Our target is a volume per atom of 13.555 Å³ for WMoO6 (Imma), with a tolerance of 0.020 Å³. The setting we vary is the pressure, and each run uses PBEsol in VASP. In this workflow the setting can take the values 0, 1.5, 3 and 4.5 GPa and nothing in between.

A first run at 0 GPa yields 13.946 Å³. So far the result is too high, and pressure lowers the volume per atom. The search therefore moves to 3 GPa, on the side that corrects this, and obtains 13.679 Å³. Drawing a straight line through the last two results, we expect the target near 4.4 GPa. We run the closest available setting, 4.5 GPa, and get 13.564 Å³. Since this is close enough to 13.555 Å³, within the tolerance, no further runs are needed. The search took three runs in total.

The following table gives each run from the steps above, in the order in which they were made.

| pressure (GPa) | volume per atom (Å³) |
|---|---|
| 0 | 13.946 |
| 3 | 13.679 |
| 4.5 | 13.564 |